# Finding the strain along [1-100] under uniaxial stress that gives Pd2Si (P-62m) a desired mean nearest-neighbour distance

To find out which strain along [1-100] under uniaxial stress gives Pd2Si (P-62m) a mean nearest-neighbour distance of 2.472 Å, within 0.002 Å, we carry out a series of PET-MAD-S 1.6 calculations in UPET. Calculations are available only at the following settings: -2.4, -1.2, 0, +1.2 and +2.4 %.

The first run, at 0 %, gives 2.463 Å. The value so far is too low. Since stretching a crystal usually moves its atoms apart, the next setting to try is +1.2 %, which gives 2.467 Å. Following a straight line through the previous two results leads to about +2.7 %, so the next run is at +2.4 %. It gives 2.471 Å. This is within the tolerance, so the search ends here after three runs.